**A crystal with a chosen density from among crystals of space group C2**

We search 12 crystals of space group C2 for one with a density of 2.04 g/cm³ (to within 0.30 g/cm³), calculating candidates one by one with PET-OMat-S in UPET.

The candidates and their known mean atomic mass are as follows.

<table>
<tr><th>candidate</th><th>mean atomic mass (u)</th></tr>
<tr><td>Ta2NbSi3Ge3</td><td>84</td></tr>
<tr><td>MgAl2Se2S2</td><td>43</td></tr>
<tr><td>NaGaP2S7</td><td>34</td></tr>
<tr><td>Na6TeSCl2</td><td>37</td></tr>
<tr><td>Sc2Ta2Al3GaSi4</td><td>60</td></tr>
<tr><td>SiGe3S8</td><td>42</td></tr>
<tr><td>ZrSiGe2O8</td><td>33</td></tr>
<tr><td>TaNb3N4</td><td>64</td></tr>
<tr><td>CoCu2SnS4</td><td>54</td></tr>
<tr><td>Ti2TaAl2W3</td><td>110</td></tr>
<tr><td>Ga2Ag2SeS3</td><td>66</td></tr>
<tr><td>CsRb3Ga4S8</td><td>58</td></tr>
</table>

Earlier results for crystals of space group C2 show that those with a higher mean atomic mass mostly have a higher density, which guides our choice among them.

The first candidate is Ti2TaAl2W3, with a density of 11.31 g/cm³.

The result is above the target. Next is MgAl2Se2S2, with a lower mean atomic mass of 43 u, giving 2.93 g/cm³.

A straight line through the last two results puts the target at a mean atomic mass of about 36 u. The closest remaining candidate is Na6TeSCl2 (37 u), which gives 2.11 g/cm³.

This crystal is the one we were looking for, and the search ends here after three runs.